## Finding a target density among crystals of two elements

The question here was which of the 11 crystals of two elements reaches a density of 6.5 g/cm³ to within 0.1 g/cm³. I used PBE+D3(BJ) in GPAW and calculated the candidates one after the other. The candidates and their known mean atomic mass are given in the following table.

```
candidate    structure  mean atomic mass (u)
TiS2          P6_3/mmc                    37
CdSe            P4/nmm                    96
NbSe2             R-3m                    84
PdTe2        CdI2 type                   121
SrO          rock salt                    52
WAs2            I4/mmm                   111
HfS2         CdI2 type                    81
RuBr3         P6_3/mcm                    85
InAs       zinc blende                    95
InSb       zinc blende                   118
KSn2       cubic Laves                    92
```

Earlier results for crystals of two elements show that those with a higher mean atomic mass mostly have a higher density. I used this to guide my choice.

For HfS2, the first candidate, I got a density of 6.2 g/cm³.

This was too low, so I chose a crystal with a higher mean atomic mass next: RuBr3, whose mean atomic mass is 85 u. It gave 5.5 g/cm³.

For RuBr3, the value went in the wrong direction, which shows that the mean atomic mass alone does not decide the result. I kept on with the search. To bring the result up, I went to CdSe, which has a higher mean atomic mass (96 u). Its result was 6.6 g/cm³.

So this is the crystal I was searching for, and I stopped at this point.